# Searching single layers that contain sulfur for a target electron affinity

Which of 11 single layers that contain sulfur has an electron affinity of 4.68 eV, within 0.08 eV? We calculate the electron affinity for one candidate at a time, with r2SCAN in the unnamed plane-wave code. Here is the band gap of each candidate, as known from earlier calculations.

```
candidate     band gap (eV)
BiSbTeSeS              1.29
MgTiP2S6               0.64
Ta2PdS5                0.20
Bi2Sb2Te4SeS           0.98
MoS2                   1.68
GePbS2                 1.69
Ti2PtSe3S3             0.40
ZrSnS4                 0.67
MgSnP2S6               2.14
GaInS2                 2.34
HfTiS4                 0.75
```

Earlier results for single layers that contain sulfur show that those with a larger band gap mostly have a smaller electron affinity. We use this to guide the choice.

1. We start with ZrSnS4. The result is 6.27 eV.
2. Above the target. Next comes GePbS2, with a larger band gap of 1.69 eV. It gives 2.93 eV.
3. A straight line through the last two results puts the target at a band gap of about 1.16 eV. BiSbTeSeS comes nearest among those left, with 1.29 eV. It gives 4.72 eV.

This crystal fits the target of 4.68 eV. We end the search here.